Target: a band gap of 3.9 eV for CaZrO3 (Pnma), within 0.1 eV. Setting: share of O replaced by S. Method: PBEsol in Quantum ESPRESSO. Before these calculations, the crystal structures were relaxed with PBE. The available settings are limited to 0, 16.7, 58.3, 91.7 and 100 %.

The search opens with a run at 16.7 %. The result is 2.6 eV. Since the result is below the target and one run cannot show the way, the next run is at 58.3 %. It comes out at 2.0 eV. The last step went the wrong way, so the next run is at 0 %, on the other side. It gives 3.9 eV. This result is within tolerance, and the search is done.